For HfS2 (CdI2 type), the number of layers is sought at which the band gap amounts to 0.969 eV, with a tolerance of 0.010 eV. Calculations with LDA in GPAW serve to find it. The structures used here had previously been relaxed with PBE+D3(BJ). The settings open to calculation are restricted to 1, 2, 3 and 5 layers.

The starting point is 1 layer, for which 1.054 eV is found. The first run was made at the outermost setting available, and the value it gave lies above the target. Only settings on one side therefore remain, and the next run is made at 2 layers, which gives 0.972 eV. Since this falls within the tolerance, the search is complete, two runs having been made.